## Determination of the biaxial strain in the (001) plane that yields a target band gap in Ta3Al3N8 (Pm)

This section determines the biaxial strain in the (001) plane at which the band gap of Ta3Al3N8 (Pm) equals 2.045 eV to within 0.010 eV, using PBEsol calculations in Quantum ESPRESSO 7.5. The set of settings at which runs are possible is limited to -1.5, -0.75, 0, +0.75 and +1.5 %.

Starting at 0 %, the calculation returns 1.988 eV. The value falls short of the target. Since one run does not indicate the direction of change, a second calculation is made at −0.75 %. It gives 1.931 eV. From a linear estimate based on the last two runs, the target lies at about +0.75 %. The next run is therefore made at +0.75 %, the nearest available setting, and gives 2.039 eV. The result is within the tolerance, so the search is complete after three runs.